Which of 13 crystals that contain tellurium has an effective hole mass of 0.37 mₑ, within 0.04 mₑ? To find out, I calculated the effective hole mass with PBEsol in GPAW 26.7.0 for one candidate after another. Here are the candidates with their minimum direct gap, as found in earlier calculations:

```
candidate,structure,minimum direct gap (eV)
Ba2SrTeO6,R-3,3.646
Na2Ga2Te3Se,Fmm2,0.535
NaInTeS,I2_12_12_1,1.552
Ga2TeSe2,P1,1.056
MgZnCdTe3,P3m1,0.985
BaCaMgTeO6,F-43m,2.491
MgGaInTe4,I-4,1.198
Zn8Te7Se,Pmm2,1.029
AlGaCu2Te4,I-4,0.673
NaLiGa2Te4,I-4,1.631
KLiCdTe2,I-4m2,1.354
MgBe3Te4,P-43m,2.178
CsGaTe2,C2/c,1.435
```

In my earlier results for crystals that contain tellurium, those with a larger minimum direct gap mostly also have a larger effective hole mass. I used this to guide the choice, but only within crystals that contain tellurium.

I calculated AlGaCu2Te4 first. The result was 0.17 mₑ. Since the result was too low, the next candidate needed a larger minimum direct gap. I chose MgZnCdTe3, with 0.985 eV, and got 0.23 mₑ. A straight line through the last two results puts the target at a minimum direct gap of about 1.713 eV. Of the candidates left, NaLiGa2Te4 comes nearest with 1.631 eV, and it gave 0.39 mₑ. The value is close enough to 0.37 mₑ, so this crystal is the one I wanted, found after three runs.